Among 14 crystals of space group P-6m2 that contain nitrogen, one with a mean nearest-neighbour distance of 2.253 Å is sought. The tolerance is 0.020 Å. Candidates are calculated one after the other with optB88-vdW in SIESTA. The mean atomic mass of every candidate is already known. It is listed below.

| candidate | mean atomic mass (u) |
|---|---|
| B2PN | 17 |
| ScV2IN2 | 50 |
| HfTi3AlN3 | 49 |
| AlBN2 | 16 |
| ZrNbN2 | 53 |
| HfAlRu3N3 | 69 |
| Ga2PN | 46 |
| ZnSnN2 | 53 |
| BN | 12 |
| BeSiN2 | 16 |
| ScV2N2Cl | 35 |
| ScV2BrN2 | 42 |
| ZnGeN2 | 42 |
| TaNbN2 | 75 |

Earlier results cover crystals of space group P-6m2 that contain nitrogen. In them, a larger mean nearest-neighbour distance usually accompanies a higher mean atomic mass. That trend guides which candidate comes next.

A first calculation for ScV2N2Cl gives 2.088 Å.

Too low. The next pick is HfTi3AlN3, whose mean atomic mass is higher, at 49 u. The result is 2.225 Å.

This lies below the target. The search moves to a higher mean atomic mass. The candidate is ScV2IN2 (50 u), and it gives 2.173 Å.

For ScV2IN2, the value went the wrong way. The rule of thumb failed here. The mean atomic mass alone does not decide. The search continues. Since the result is too low, the next candidate should have a higher mean atomic mass. We take ZrNbN2 (53 u) and get 2.245 Å.

This is the crystal sought. The search is complete.